# Searching crystals that contain molybdenum for a target formation energy

Among 11 crystals that contain molybdenum, one with a formation energy of −0.417 eV/atom to within 0.030 eV/atom is sought. Each candidate in turn is calculated with PBE in VASP.

The candidates and their known mean atomic masses are as follows.

| candidate | mean atomic mass (u) |
|---|---|
| Nb2V2MoC5 (R-3m) | 44 |
| ErFe10Mo2 (Immm) | 71 |
| ReMoO6 (P4mm) | 47 |
| Nb2V2WMo (C2/m) | 95 |
| LiMo6S8 (R-3) | 56 |
| Ti2Mo2CN3 (P3m1) | 43 |
| PtMoSe4 (Cmmm) | 101 |
| CrMo3N4 (P2/m) | 49 |
| AlMo4P2C (P-3m1) | 61 |
| Cr2MoSi (Ama2) | 57 |
| Ta2NbMo2C5 (I4/mmm) | 71 |

Since earlier results for crystals that contain molybdenum mostly pair a higher mean atomic mass with a higher formation energy, the candidates are chosen accordingly.

First, Cr2MoSi is calculated. Its formation energy comes out as −0.283 eV/atom. Too high a result calls for a lower mean atomic mass. The choice falls on CrMo3N4, whose mean atomic mass is 49 u, and it gives −0.419 eV/atom. With this result the search is complete after two runs, and this crystal is the one sought.